From 13 crystals of three elements, a crystal with a minimum direct gap of 2.92 eV, within 0.10 eV, was sought. Each candidate was calculated individually with B3LYP in VASP 6.6.1. All crystal structures had been relaxed with r2SCAN before these calculations. For all candidates, the mean atomic mass had been determined previously. The values are listed below.

\begin{tabular}{lr}
\hline
candidate & mean atomic mass (u) \\
\hline
SrSnO3 (cubic perovskite) & 50.87 \\
Hg2TeS (Cm) & 140.21 \\
Ga2SbAs (P-4m2) & 84.03 \\
GeSnO4 (P2/c) & 42.56 \\
K5CuS3 (P-62m) & 39.47 \\
Sc5InN6 (P-6m2) & 35.30 \\
AlIn2Sb3 (Imm2) & 103.65 \\
ZnCdTe2 (P3m1) & 108.25 \\
ZrTi3O8 (Immm) & 30.23 \\
MgCdTe2 (P3m1) & 97.98 \\
K5LiS3 (P-62m) & 33.18 \\
ZnCdTe2 (Pmc2\_1) & 108.25 \\
TlSbO3 (R-3) & 74.83 \\
\hline
\end{tabular}

The choice was guided by earlier results for crystals of three elements, in which a higher mean atomic mass mostly went with a smaller minimum direct gap.

The initial candidate, ZnCdTe2 (P3m1), gave a minimum direct gap of 1.85 eV.

The value was below the target. A crystal with a lower mean atomic mass, Ga2SbAs at 84.03 u, was calculated next and yielded 0.90 eV.

The rule of thumb failed for Ga2SbAs, whose result lay further from the target. The mean atomic mass alone was therefore not decisive, and the search went on. As the last result was too low, the search moved to a lower mean atomic mass and took K5LiS3 (33.18 u), giving 2.97 eV.

This value agreed with the target of 2.92 eV within the tolerance, and the crystal was taken as the one sought.